To identify which of 12 crystals that contain niobium had a formation energy of -0.97 eV/atom within 0.09 eV/atom, the candidates were calculated individually with PBE in CP2K 2026.2.

The table below gives the mean nearest-neighbour distance of every candidate, as known from previous calculations.

```
candidate           mean nearest-neighbour distance (Å)
Ta2NbCN2 (P-6m2)                                 2.2372
NbSi2C3 (Imm2)                                   1.9349
TiNb4C2N3 (R-3m)                                 2.2052
TaNb3C4 (Pmmm)                                   2.2259
TaNbMo2O8 (Cmm2)                                 2.0006
Nb2O5 (Pbam)                                     1.8621
NbW2MoO8 (Cmmm)                                  1.9909
ZrNbC2 (R-3m)                                    2.2741
NbSn2BiO6 (P4/mmm)                               2.2511
Hf2Nb2MoN5 (I4mm)                                2.1961
TaNbSe5 (Pmn2_1)                                 2.4030
Hf5Nb (Cm)                                       3.0042
```

In earlier results for crystals that contain niobium, crystals whose mean nearest-neighbour distance was larger mostly also had a higher formation energy. Candidates were chosen with this in mind.

Starting with Hf5Nb, the calculation gave 0.08 eV/atom. As the value exceeded the target, the next candidate was TaNbSe5, whose mean nearest-neighbour distance was smaller at 2.4030 Å. The result was -0.47 eV/atom. Being too high, the result led to the choice of TaNb3C4, a crystal with a smaller mean nearest-neighbour distance of 2.2259 Å, which yielded -0.64 eV/atom. A linear estimate based on the last two results gave a mean nearest-neighbour distance of about 1.8821 Å. The candidate Nb2O5, with 1.8621 Å, was closest and resulted in -2.56 eV/atom. By a linear estimate from the two latest results, the target corresponds to a mean nearest-neighbour distance of about 2.1634 Å. The closest remaining candidate, Hf2Nb2MoN5 at 2.1961 Å, yielded -1.22 eV/atom. To raise the result, a candidate with a larger mean nearest-neighbour distance was selected, namely TiNb4C2N3 (2.2052 Å). It gave -0.91 eV/atom. This crystal satisfied the requirement of -0.97 eV/atom, and the search closed after six runs.